At which biaxial strain in the (10-10) plane does the band gap of Cs2Cd2Br3Cl3 (P-6m2) reach 3.065 eV, within 0.006 eV? Calculations with PBE in GPAW 26.7.0 are used to answer this question. Within this study, a crystal can be computed at 0, +1, +2 and +3 % only.

A first calculation at 0 % yields 3.145 eV. With the extreme setting of the first run giving too high a result, every remaining candidate lay on a single side of it. Of these, +2 % was tried next, and the calculation returned 3.068 eV. That is close enough to the target of 3.065 eV, so the search stops after two runs.